Adjusting biaxial strain in the (001) plane to set the strain normal to the plane of FeO (rock salt)

Calculations with PBEsol in the unnamed code were used to find the biaxial strain in the (001) plane at which the strain normal to the plane of FeO (rock salt) came to 1.69 %, to within 0.20 %. Runs were available for -2, -1, +1 and +2 %, and only for these.

The search began at +1 %, which gave -1.01 %. It is known that a crystal that is stretched in a plane usually gets thinner across it. With the value too low, -1 % was chosen next and gave 1.06 %. From the last two runs, a linear estimate placed the target near -1.6 %. Since -2 % was the closest available setting, it was used, giving 2.27 %. No setting met the tolerance. The target of 1.69 % lay between the results for the neighbouring settings -2 % and -1 %, but neither was close enough. The closest was -2 %, with 2.27 %, and a straight line between the two results reached the target at about -1.5 %.

The following table records every run in the order it was made.

```
strain (%)  normal strain (%)
1                       -1.01
-1                       1.06
-2                       2.27
```